The question is which pressure gives LiNb2HO6 (R3) a volume per atom of 9.664 Å³, within 0.020 Å³. Runs at several settings with WC in SIESTA answer it. For reference, the available settings are 0, 1.5, 3 and 6 GPa, and no others.

At 3 GPa, the first calculation yields 9.489 Å³. A value that is too low calls for a change of setting, and pressure lowers the volume per atom. The next choice is 1.5 GPa, with a result of 9.575 Å³. The last two points define a straight line that meets the target at about -0.1 GPa. At 0 GPa, the closest available setting, the value is 9.666 Å³. This falls within the tolerance, so the search is complete.